We search 8 crystals of space group Cm for an effective electron mass of 0.10 mₑ, allowing 0.01 mₑ. One candidate at a time is calculated with PBEsol in VASP 6.6.1.

Table: band gap for each candidate, taken from earlier calculations.

| candidate | band gap (eV) |
|---|---|
| AlGaIn3P5 | 1.1 |
| Mg4CdO5 | 1.9 |
| Mg5CdSe4S2 | 2.4 |
| Zn4Be2TeSe3S2 | 1.4 |
| Na4TiZn2SnSe6S2 | 0.6 |
| MgZn2CdSe4 | 1.2 |
| AlIn4P5 | 1.0 |
| Y2Al3BN6 | 2.0 |

Guide for the search: in earlier results for crystals of space group Cm, a larger band gap mostly came with a larger effective electron mass.

The first candidate is Mg4CdO5, with an effective electron mass of 0.31 mₑ. This is too high, so the next candidate has a smaller band gap: AlIn4P5, at 1.0 eV. It gives 0.08 mₑ. From a straight line through the two latest results, the target lies at a band gap of roughly 1.1 eV. We take AlGaIn3P5, with 1.1 eV, and obtain 0.10 mₑ. This crystal is the one sought, and the search ends.